Out of 8 crystals that contain barium, which has an elastic constant C44 of 10.10 GPa, within 1.00 GPa? I computed candidates one after another with PBEsol in VASP.

Here are the candidates with their formation energy, taken from earlier calculations:

```
candidate     structure  formation energy (eV/atom)
BaSrHgAs2          P3m1                      -0.797
BaSe          rock salt                      -2.032
BaSnTe2            R-3m                      -0.959
BaNaZr2O6        P4/mmm                      -2.927
BaCdPt            P-6m2                      -0.515
BaPdO2           P4/mmm                      -1.622
BaHF       half-Heusler                      -2.174
BaLi4N2        I4_1/amd                      -0.458
```

The choice uses a trend from earlier results for crystals that contain barium: where the formation energy is higher, the elastic constant C44 is mostly lower. First candidate BaCdPt, result 20.49 GPa. Since the value is too high, the next candidate is BaLi4N2, whose formation energy is higher (-0.458 eV/atom). Result: 10.26 GPa. So this one matches 10.10 GPa, and the search ends here.